**Search over pressure for a target volume per atom in NaAlBrN (R3m)**

Using PET-MAD-S 1.6 in UPET 0.3.1, the pressure is varied until the volume per atom of NaAlBrN (R3m) lies within 0.100 Å³ of 21.570 Å³. Only the settings 0, 1, 2 and 3 GPa were available for the runs.

The first run, at 0 GPa, gives 23.432 Å³. The value so far is too high. Since pressure lowers the volume per atom, the next setting is 1 GPa, which gives 22.314 Å³. A straight line through the last two runs reaches the target at about 1.7 GPa. The nearest available setting is 2 GPa, which gives 21.513 Å³. That result lies close enough to 21.570 Å³, so no further run is needed.